Pressure required for a target band gap in GeSnO4 (Cmmm)

The question was at which pressure the band gap of GeSnO4 (Cmmm) reached 1.31 eV, within 0.02 eV. It was answered with PBEsol calculations in VASP. Runs were available for 0, 2.5, 5 and 7.5 GPa, and only for these.

Starting at 0 GPa, the calculation returned 0.93 eV. The value from the first run was too low. That run had used an extreme setting, so all remaining settings lay on one side of it, and 5 GPa came next, giving 1.19 eV. From the last two runs, a linear estimate placed the target near 7.3 GPa. Since 7.5 GPa was the closest available setting, it was used, giving 1.31 eV. This lay close enough to 1.31 eV, and the search was ended after three runs.